Dependence of the density of LaYO3 (P3m1) on the biaxial strain in the (11-20) plane

The aim is to find the biaxial strain in the (11-20) plane at which the density of LaYO3 (P3m1) reaches 6.231 g/cm³, within 0.009 g/cm³. Calculations with CHGNet 0.3.0+D3(BJ) in the chgnet package are used to answer this. Calculations are available only at the settings -3.6, -2.4, -1.2 and 0 %.

The initial run is made at 0 % and gives 6.126 g/cm³. The value so far is too low. Since stretching a crystal usually lowers its density, the next run used -2.4 %, which gave 6.231 g/cm³. This is close enough to the target of 6.231 g/cm³, and the search stops.